The question was which of 14 crystals of space group P4/mmm that contain carbon would reach a bulk modulus of 143.44 GPa, to within 7.00 GPa. To answer it, the bulk modulus was calculated for one candidate after another with PET-OMat-S, using UPET 0.3.1. For each candidate, the formation energy was known from earlier calculations. The values were as follows.

```
candidate,formation energy (eV/atom)
CrMoC2,0.134
HfTiV2C2N2,-0.966
Mn6ZnAgC2,-0.013
ZrHfNbCN2,-1.295
Mn6AlAgC2,-0.098
TiVC2,-0.675
TiNbC2,-0.728
TaVC2,-0.517
HfNbSiC,-0.098
ZrCrCN,-0.592
Lu6AlGaC2,-0.538
Hf2CN,-1.470
Cr2Cu2C,0.524
TiTaC2,-0.825
```

The choice was guided by earlier results for crystals of space group P4/mmm that contain carbon, in which a higher formation energy was mostly found together with a lower bulk modulus.

For the first candidate, HfTiV2C2N2, the bulk modulus was 265.09 GPa. The value was too high. The next candidate therefore had a higher formation energy: Mn6ZnAgC2, with -0.013 eV/atom, which gave 106.92 GPa. Since the result was below the target, I moved to a lower formation energy and took Mn6AlAgC2 (-0.098 eV/atom). This gave 139.59 GPa. This identified the crystal that had been sought, so no more candidates were checked.